## Matching a wanted minimum direct gap within crystals that contain oxygen: a computational search

Using SIESTA with RPBE, we calculate the minimum direct gap of 16 crystals that contain oxygen, one at a time, until one reaches 4.707 eV within 0.100 eV. For each candidate, the formation energy is already known from earlier calculations:

| candidate | formation energy (eV/atom) |
|---|---|
| SrTi2PbO6 (P4/mmm) | −2.67 |
| TiO2 (P6_222) | −3.00 |
| Hf3TiO8 (Cmmm) | −3.12 |
| HfSi2SnO8 (Pmmm) | −2.05 |
| GaInCu2O4 (P-3m1) | −1.11 |
| TaNbTl6O8 (Amm2) | −1.62 |
| ScAlO3 (C2/m) | −3.11 |
| Si2SnO6 (C2) | −2.07 |
| TaIrO4 (P2_1/c) | −1.78 |
| KScO2 (R-3m) | −2.71 |
| Ta2O5 (Cmmm) | −2.73 |
| BaSrZr2O6 (Amm2) | −3.31 |
| Au2O3 (Fdd2) | 0.13 |
| Y2O3 (R-3c) | −3.46 |
| ZrTiO4 (Pmc2_1) | −3.10 |
| VZn4AlO8 (P2/m) | −1.77 |

For crystals that contain oxygen, earlier results suggest that the minimum direct gap is mostly smaller where the formation energy is higher, and the search follows this trend.

The first candidate is GaInCu2O4, with a minimum direct gap of 0.709 eV. The value is too low, and Y2O3, having a lower formation energy of −3.46 eV/atom, is therefore examined. It gives 4.682 eV. With this result the crystal meets the target of 4.707 eV, and we stop after two runs.